To find a crystal among 13 films that contain tungsten with a density of states near the Fermi level of 0.640 states/eV per atom (within 0.020 states/eV per atom), candidates were calculated one after another at the PBEsol level using GPAW. The mean nearest-neighbour distance of each candidate is known from earlier calculations and is listed in the following table.

| candidate | crystal structure | film | mean nearest-neighbour distance (Å) |
|---|---|---|---|
| W2Si3Ge(010) | Amm2 | 9.1 Å | 2.533 |
| W6C5(110) | C2/m | 8.7 Å | 2.022 |
| TaW(110) | Cmme | 9.2 Å | 2.644 |
| WMoGe2(10-10) | P-3m1 | 8.2 Å | 2.500 |
| WMoGe4(110) | Cmme | 6.1 Å | 2.505 |
| W2B(101) | I4/mcm | 5.4 Å | 2.287 |
| TiRu2WGe2(001) | – | 12 Å, W at the surface | 2.584 |
| Ti2WGe6(001) | C222 | 13.4 Å | 2.602 |
| W3Si5Ge(010) | Fmm2 | 13.7 Å | 2.544 |
| Ir3W(0001) | P6_3/mmc | 6.6 Å | 2.640 |
| WP2(100) | C2/m | 11.1 Å | 2.405 |
| WSi2(001) | – | 12 Å, Si at the surface | 2.563 |
| Ta2VW3(010) | Cmmm | 9.0 Å | 2.674 |

The choice among the candidates is guided by earlier results for films that contain tungsten, in which a larger mean nearest-neighbour distance mostly came with a higher density of states near the Fermi level. We began with Ta2VW3(010), whose density of states near the Fermi level comes out as 0.782 states/eV per atom. With the result above the target, we turned to W2Si3Ge(010), whose mean nearest-neighbour distance of 2.533 Å is smaller, and found 0.532 states/eV per atom. On a linear estimate from the two most recent results, the target corresponds to a mean nearest-neighbour distance near 2.594 Å. The closest remaining candidate is Ti2WGe6(001), at 2.602 Å. Its result is 0.634 states/eV per atom. With this result, the search has found the crystal it was looking for, after three runs.